In this example we had 10 crystals with the Heusler structure and wanted to find one with a minimum optical phonon frequency of 138.83 cm⁻¹, within 4.00 cm⁻¹. We calculated the minimum optical phonon frequency with AM05 in SIESTA, one candidate at a time.

Earlier calculations had given us the mean nearest-neighbour distance for each candidate. The table below lists them.

| candidate | mean nearest-neighbour distance (Å) |
|---|---|
| CsK2P | 3.5192 |
| Al2CoNi | 2.4674 |
| YTlAu2 | 3.0081 |
| AlRu2Mo | 2.6247 |
| Al2NiAg | 2.6148 |
| LiGa2Pd | 2.6418 |
| YInAu2 | 2.9779 |
| AlRu2W | 2.6306 |
| Al2NiRh | 2.5405 |
| YCdAu2 | 2.9592 |

We used a trend seen in earlier results for crystals with the Heusler structure: those with a larger mean nearest-neighbour distance mostly had a lower minimum optical phonon frequency. This guided which candidate we picked.

As the first candidate we took CsK2P. The result was 67.34 cm⁻¹. We were below the target. Following the rule of thumb, we tried YInAu2, whose mean nearest-neighbour distance of 2.9779 Å is smaller. The result was 75.80 cm⁻¹. The result was below the target. We therefore picked Al2NiRh, with a smaller mean nearest-neighbour distance of 2.5405 Å, and got 177.95 cm⁻¹. Using a linear estimate from the last two results, we expected the target at a mean nearest-neighbour distance of about 2.7080 Å. Among the remaining candidates, LiGa2Pd was nearest, at 2.6418 Å. It gave 136.44 cm⁻¹. Since this matched the target of 138.83 cm⁻¹ closely enough, we had found the crystal we wanted.